From a set of 17 crystals that contain cobalt, a crystal with a formation energy of −0.4141 eV/atom, within 0.0300 eV/atom, is to be found. For this, PBEsol calculations in VASP 6.6.1 are carried out on one candidate after another.

Values of the mean nearest-neighbour distance from earlier calculations are available for all candidates and are collected below.

```
candidate	structure	mean nearest-neighbour distance (Å)
AlCoAu	P3m1	2.50
Co4Ni2PtIrSi8	Cm	2.28
MnFeCo3Pt3	P4mm	2.52
Al3CoNi2	P2/m	2.45
Al4CoNiRu2	R-3m	2.50
HfCo2Pt2	I4/mmm	2.54
LaCoO3	R-3c	2.01
Al6CoAg	P-6m2	2.47
AlFeCo2	Cmmm	2.42
Co2Rh	C2/m	2.47
MnCo9Pt2	P-3m1	2.49
MnFeCo2Pt4	Pmm2	2.58
CoNi2PdSi8	Pmm2	2.33
CoMo7	Cmmm	2.66
CoNiPd2Si8	Pmmm	2.35
CoAgSn8	C222	2.68
FeCoAs2	Pmn2_1	2.29
```

Among crystals that contain cobalt, earlier results indicate that a larger mean nearest-neighbour distance mostly goes with a higher formation energy. The search uses this as a guide. For MnFeCo2Pt4, the first candidate, the result is −0.1815 eV/atom. This is above the target, so a crystal with a smaller mean nearest-neighbour distance is taken next. The choice is MnFeCo3Pt3, whose mean nearest-neighbour distance is 2.52 Å, and it gives −0.0836 eV/atom. Against the expected tendency, MnFeCo3Pt3 takes the result further from the target. The mean nearest-neighbour distance evidently does not determine the outcome alone, and the search goes on. As the value is too high, a candidate with a smaller mean nearest-neighbour distance is selected, namely AlFeCo2, with 2.42 Å. Its result is −0.3298 eV/atom. The straight line defined by the two most recent results reaches the target at a mean nearest-neighbour distance near 2.39 Å. Accordingly, CoNiPd2Si8 is calculated next, its mean nearest-neighbour distance of 2.35 Å being the closest among those left. The result is −0.4094 eV/atom. This satisfies the tolerance, so the crystal is the one sought. The search required four runs in total.